# Matching a required effective hole mass within a set of crystals of four elements

Using PBE+D3(BJ) in the unnamed plane-wave code, the effective hole mass is calculated for one candidate after another, in order to find which of 11 crystals of four elements reaches 0.26 mₑ within 0.06 mₑ. The table below lists the minimum direct gap of each candidate, as obtained in earlier calculations.

```
candidate           minimum direct gap (eV)
CdMoTeO6 (P-42_1m)                     3.24
LaBiTe2O (P4/nmm)                      0.78
GaInTeSe (Cm)                          0.31
Ti2Cd2P3Cl3 (C2/m)                     0.60
Nb2SeS3Br4 (Cm)                        1.12
Li3AgAuCl5 (Imm2)                      1.81
Sb2AsI2Cl (Pmc2_1)                     0.67
NbReMoS6 (Cm)                          0.97
AlB3P2N2 (Pmm2)                        1.20
SrPbAsBr (Pmm2)                        1.11
YPbPI2 (P-6m2)                         0.95
```

Among crystals of four elements, a larger minimum direct gap has in earlier results mostly gone with a larger effective hole mass, and the search is guided accordingly.

The first candidate is Nb2SeS3Br4, whose effective hole mass comes out as 1.86 mₑ.

The result lies above the target. The next choice is therefore GaInTeSe, whose minimum direct gap of 0.31 eV is smaller. Its result is 0.15 mₑ.

A straight line through the last two results puts the target at a minimum direct gap of about 0.36 eV. Of the crystals left, Ti2Cd2P3Cl3 comes nearest, with 0.60 eV. It gives 0.74 mₑ.

Since the required minimum direct gap should lie between 0.31 eV and 0.60 eV, as the results and the guiding rule indicate, and since no untried candidate has a minimum direct gap in that interval, the search closes without a result. The closest value found was GaInTeSe's, 0.15 mₑ.